For RbCl (rock salt), a Debye temperature of 192.5 K is wanted, within 3.0 K. The share of Cl replaced by F that gives it is found from PBEsol calculations in Quantum ESPRESSO. Only the settings 0, 25, 50, 75 and 100 % are available for runs.

A first run at 0 % gives 173.5 K. Too low a value was returned by the first run. That run had been made at an extreme setting. For this reason the remaining candidates all lie on one side, and 25 % is taken next. The result is 182.1 K. The target is placed at about 55 % by a straight line through the last two runs. The run at 50 %, the nearest setting, gives 192.4 K. The target of 192.5 K is therefore reached within the tolerance. The search stops here.